# Tuning the minimum direct gap of ZrHfO4 (P-4m2) by biaxial strain in the (001) plane

Looking for the biaxial strain in the (001) plane that gives ZrHfO4 (P-4m2) a minimum direct gap of 4.955 eV (within 0.030 eV). Using SCAN in VASP. Before these runs, all structures were relaxed with PBEsol. Settings are limited to -2, -1, 0, +1 and +2 %. Other values cannot be run.

Started at 0 %. Result: 4.905 eV.

Too low. Probe at −2 % to find the direction. It gives 5.040 eV.

A line through the last two points hits the target near −0.7 %. Closest option is −1 %. Got 4.973 eV.

This meets the target of 4.955 eV. Done after three runs.